Calculations with PBEsol in VASP are used to find the strain along [010] under uniaxial stress at which the transverse strain of TaMo5N6 (C2/m) comes to -0.323 %, to within 0.060 %. Calculations are available only at -2.4, -1.2, +1.2 and +2.4 %.

Initially, a run is made at -2.4 %. It returns 0.607 %. The value obtained so far is too high. Since a crystal that is stretched in one direction usually shrinks across it, the next setting is +1.2 %, which gives -0.319 %. With this result inside the tolerance, the search is complete after two runs.